I search for the strain along [010] under uniaxial stress that gives K2NaGaP2 (Ibam) a uniaxial stress of -0.761 GPa, within 0.100 GPa. The runs use PBE in VASP 6.6.1. Keep in mind that the setup allows -3, -1.5, +1.5 and +3 % and nothing else.

I start at -1.5 % and get -0.473 GPa. The value so far is too high. Since more stretching needs more tensile stress, I move to -3 %, which gives -0.984 GPa. Although -0.761 GPa falls between the results for the neighbouring settings -3 % and -1.5 %, neither of them comes within the tolerance, so the search ends without a match. Of the two, -3 % comes closest with -0.984 GPa, and interpolating linearly between them puts the target near -2.3 %.